### Ta2O5 (Cmmm): adjusting strain along [001] under uniaxial stress to reach a given mean nearest-neighbour distance

For Ta2O5 (Cmmm) I look for the strain along [001] under uniaxial stress that brings the mean nearest-neighbour distance to 1.964 Å within 0.001 Å. The runs are PET-OMat-S+D3(BJ) calculations done in UPET. The available settings are limited to 0, +1.5, +3 and +4.5 %. No other settings can be run.

I start at 0 % and obtain 1.943 Å. So far the result is too low. It is known that stretching a crystal usually moves its atoms apart. This points me to +1.5 %, and that run gives 1.950 Å. On a straight line through the last two runs the target lies at about +4.5 %, so I go to +4.5 %, the nearest setting on offer. It gives 1.964 Å. This meets the target of 1.964 Å within the tolerance, so no further run is needed.

Below, in order of execution, are all the runs covered in this entry.

| strain (%) | mean nearest-neighbour distance (Å) |
|---|---|
| 0 | 1.943 |
| 1.5 | 1.950 |
| 4.5 | 1.964 |